The strain along [0001] under uniaxial stress at which ScAlO3 (R32) has a band gap of 4.465 eV (tolerance 0.004 eV) is determined from a series of vdW-DF calculations with SIESTA 5.4.2. Lattice parameters and atomic positions come from an earlier relaxation with PBEsol. Calculations are available only at -2, -1, 0, +1 and +2 %.

Run 1: 0 %, result 4.453 eV.

Too low, and with a single point the direction is undetermined. A second run at +1 % yields 4.467 eV.

This is within the tolerance of the target, and the search ends.